Which of 9 crystals of space group Im-3m has a density within 0.200 g/cm³ of 7.144 g/cm³? Candidates are calculated one by one with PBEsol in VASP 6.6.1. Each candidate's mean atomic mass is known beforehand and is given in the table below.

\begin{tabular}{lr}
\hline
candidate & mean atomic mass (u) \\
\hline
Li3ScPd4 & 61 \\
In7Pt3 & 139 \\
MoTe3O12 & 42 \\
TeSe3 & 91 \\
Al4Ni3Rh & 48 \\
CrGa4 & 66 \\
LiLa3Ag4 & 107 \\
Ga7Pt3 & 107 \\
Zn4Ni & 64 \\
\hline
\end{tabular}

To steer the search, the trend from earlier results for crystals of space group Im-3m is used. Where the mean atomic mass is higher, the density is mostly higher as well.

TeSe3 is calculated first and gives 6.318 g/cm³.

The result is too low, so the next candidate has a higher mean atomic mass: LiLa3Ag4, at 107 u. It gives 7.210 g/cm³.

With this result the target of 7.144 g/cm³ is met, and the search stops after two runs.